For Sn3N4 (P6_3/m) we are looking for the biaxial strain in the (0001) plane that gives a density of 5.596 g/cm³, with a tolerance of 0.020 g/cm³. The calculations use PBEsol+D3 in SIESTA 5.4.2. Keep in mind that runs are possible only at 0, +1, +2 and +3 %, and at no other setting.

A first run at 0 % gives 5.799 g/cm³. The result is too high. It helps to recall that stretching a crystal usually lowers its density. Following that, we try +2 %, which gives 5.630 g/cm³. The direction was right, the step was too small. So we continue to +3 % and get 5.546 g/cm³. No setting hits the target here. The neighbours +2 % and +3 % bracket 5.596 g/cm³, yet both miss by more than the tolerance. The nearest result comes from +2 %, at 5.630 g/cm³, and a straight line between the two puts the crossing near +2.4 %.